We look for the share of Sn replaced by C that gives Si3Sn (P3) a mean nearest-neighbour distance of 2.02 Å, within 0.02 Å, using MACE-MPA-0 calculations in MACE. For this exercise, the available settings are limited to 0, 33.3, 66.7 and 100 %.

The search begins at 0 %, which gives 2.43 Å. Since the starting setting was an extreme one and its result came out too high, the search can only move in one direction. Trying 66.7 % gives 2.02 Å. The target of 2.02 Å is now met within the tolerance, and the search is complete.